Goal: find, among 14 crystals that contain gallium, a crystal with a band gap of 0.53 eV, within 0.10 eV. We run LDA in FLEUR MaX-R8.1 on one candidate at a time. All structures had already been relaxed with PBEsol before these calculations. We already have the mean atomic mass for every candidate, listed below.

```
candidate   structure  mean atomic mass (u)
GaBPN            P3m1                 31.38
CaGaSnH          P3m1                 57.38
Al3Ga            Cmmm                 37.67
YAl2GaN4        P-42m                 33.58
NbGa3          I4/mmm                 75.52
GaSi2       CdI2 type                 41.96
Sc2Ga2InN5       Imm2                 41.42
Y2ScGaN4         R-3m                 43.56
AlGaSbAs          R3m                 73.35
Al2GaN3         I-4m2                 27.62
SrGa2          P6/mmm                 75.69
GaN          wurtzite                 41.87
GaCo        CsCl type                 64.33
Li3Al2GaO6       C2/m                 20.04
```

Here's a helpful pattern: among crystals that contain gallium, the mean atomic mass and the band gap tend to move in opposite directions. A higher mean atomic mass mostly means a smaller band gap.

The first candidate is Al3Ga, which gives 0.00 eV. Since the result is below the target, we pick GaBPN with its lower mean atomic mass of 31.38 u. That gives 0.46 eV. This one meets the target of 0.53 eV within the tolerance, which makes it the crystal we were after.